Searching crystals of space group P-3m1 for a wanted value of transverse speed of sound

The target was a transverse speed of sound of 1.957 km/s, with a tolerance of 0.100 km/s, and the candidates were 13 crystals of space group P-3m1. Each run used LDA in SIESTA and covered a single candidate. Earlier calculations had given the volume per atom for every candidate. These values are collected in the following table.

```
candidate,volume per atom (Å³)
PtPb2,24.965
TiVN2,8.890
BaAg2S2,22.178
K2BaS2,30.390
Sc2InN3,11.412
AlIn2As3,20.971
Sn3Te2Se,29.376
Cd3SeS2,19.989
SrMg2Bi2,30.404
VWN2,9.071
MgCd2F6,11.615
BaMg2Bi2,32.567
Ge3SeS2,19.954
```

The choice was guided by earlier results for crystals of space group P-3m1: among them, a larger volume per atom mostly came with a lower transverse speed of sound. We began with Cd3SeS2 and obtained 2.406 km/s. Being too high, the result led to the choice of AlIn2As3, a crystal with a larger volume per atom of 20.971 Å³, which yielded 2.071 km/s. Since the last result was too high, a candidate with a larger volume per atom was taken. For BaAg2S2 (22.178 Å³), 1.886 km/s was obtained. This crystal fell within the tolerance, so the search was complete after three runs.